## Finding a crystal with a set lattice parameter a among crystals with the Heusler structure

Which of 10 crystals with the Heusler structure has a lattice parameter a of 5.64 Å, within 0.05 Å? To answer this, the lattice parameter a was calculated one candidate at a time using r2SCAN in VASP 6.6.1. The mean atomic mass of every candidate is already known and is listed in the table below.

```
candidate,mean atomic mass (u)
In2NiSn,101.8
GaFeCo2,60.9
Mg2AuAs,80.1
LiIr2Sn,127.5
ScInPt2,137.5
LiPt2Sn,129.0
ZrAlCu2,61.3
Ba2AuAs,136.6
ZnNi2C,48.7
CoCu2Sn,76.2
```

For crystals with the Heusler structure, earlier results indicate that a higher mean atomic mass usually goes together with a larger lattice parameter a. This helped in deciding which candidate to try.

Starting with ZrAlCu2, the lattice parameter a comes out as 6.20 Å. This is too high, so the next candidate should have a lower mean atomic mass: ZnNi2C, with a mean atomic mass of 48.7 u, which gives 5.41 Å. Drawing a straight line through the last two results, the target would be reached at a mean atomic mass of about 52.4 u, so the nearest remaining candidate, GaFeCo2 (60.9 u), was calculated next and gives 5.67 Å. That is within the tolerance, which identifies this crystal as the one being searched for.